Calculations with PBEsol in VASP 6.6.1 were used to determine at which thickness of a film with (11-20) faces the surface energy of HfMoN2 (P-6m2) comes to 1.66 J/m², within 0.02 J/m². Runs are available at 5.4, 7.2, 9 and 10.8 Å and at no other settings, which means the setting in question can only be one of these.

The search begins at 9 Å, where the result is 1.51 J/m². The result falls short of the target, and a second point is needed to tell which way to move. At 5.4 Å, the value is 1.19 J/m².

The previous step moved away from the target, so the calculation is repeated at 10.8 Å, on the other side, giving 1.65 J/m². Since the value is within the tolerance, the search ends at this run, having used three runs in total.